### Finding the strain along [010] under uniaxial stress at which WO3 (P2_1/c) reaches a target volume per atom

Which strain along [010] under uniaxial stress gives WO3 (P2_1/c) a volume per atom of 13.02 Å³, to within 0.03 Å³? This is determined by calculations with PBEsol in Quantum ESPRESSO 7.5. No settings other than -4.5, -3, -1.5 and 0 % can be run.

Run 1, at 0 %: 13.49 Å³. Stretching a crystal usually gives it more volume. With the value too high, −1.5 % is the next setting, and it yields 13.27 Å³.

The last two results, joined by a straight line, reach the target at about −3.2 %. At −3 %, the nearest available setting, the result is 13.04 Å³. That meets the target of 13.02 Å³. Search complete.